The task: among 13 crystals that contain tin, find one with a mean nearest-neighbour distance of 2.69 Å, give or take 0.04 Å. Each candidate is calculated separately with PBE, using SIESTA 5.4.2.

To guide the choice, we use the mean atomic mass, which is known for all candidates:

```
candidate          mean atomic mass (u)
InCuSn (I4mm)                        99
NbV5Sn2 (P-4m2)                      73
Si4Sn5C3 (Cm)                        62
Ni5AuSn2 (Amm2)                      91
LiAg2Sn (Heusler)                    85
CuAuSnBi (P3m1)                     147
SnPbTeSe (R3m)                      133
Si2SnS6 (C2)                         41
NiCu4AgSn2 (R3m)                     82
CaCdSn (P-62m)                       90
Cu2Ag10Sn3Sb (Pm)                   105
HfSnO4 (Pnc2)                        60
Ca3ZrSn2O9 (Cmmm)                    40
```

For crystals that contain tin, earlier results show the mean atomic mass and the mean nearest-neighbour distance mostly rising together, so a higher mean atomic mass suggests a larger mean nearest-neighbour distance. That guides our choice.

The first candidate is Ca3ZrSn2O9. Its mean nearest-neighbour distance comes out as 2.15 Å. Being below the target, the result points to a higher mean atomic mass. For CaCdSn (mean atomic mass 90 u), the calculation gave 3.07 Å. The last two results define a straight line that meets the target at a mean atomic mass of around 69 u. The nearest remaining crystal is NbV5Sn2 (73 u), which gives 2.56 Å. A linear estimate from the last two results suggests a mean atomic mass of roughly 77 u. We take NiCu4AgSn2, whose mean atomic mass of 82 u is nearest, and get 2.62 Å. Since the result is too low, LiAg2Sn comes next. Its mean atomic mass of 85 u is higher. The calculation gives 2.90 Å. At this point the exercise has a clear outcome. Following the rule, the wanted crystal should have a mean atomic mass from 82 u to 85 u, but no untried candidate lies in that interval. Of the crystals we did compute, NiCu4AgSn2 came nearest, with 2.62 Å. In all, the search took five runs.